Problem: which of 10 crystals that contain lanthanum has a transverse speed of sound of 3.4 km/s, within 0.1 km/s? The transverse speed of sound is calculated with PET-MAD-S 1.6 in UPET, one candidate at a time.

Known in advance for every candidate: the mean atomic mass.

```
candidate      structure  mean atomic mass (u)
La2Pd3IrSi4         P4mm                  90.2
LaAl8Cu4          I4/mmm                  46.8
LaSiGe              P2/c                  79.9
LaZn3Si2          P6/mmm                  65.2
LaRuC             P4/nmm                  84.0
La3Cd2Hg           P-3m1                 140.4
La3AlP             Pm-3m                  94.9
LaRh2        cubic Laves                 114.9
LaAlInN3            P3m1                  53.8
La3InC             Pm-3m                 108.7
```

Among crystals that contain lanthanum, a higher mean atomic mass has mostly gone with a lower transverse speed of sound in earlier results. The search uses this as a guide.

La3InC is calculated first and gives 2.4 km/s.

Too low, so a lower mean atomic mass is chosen: LaAlInN3, at 53.8 u. Result: 2.7 km/s.

To raise the result, LaAl8Cu4 is taken next, with a lower mean atomic mass of 46.8 u. It gives 3.4 km/s.

This is the crystal that was looked for. The search took three runs.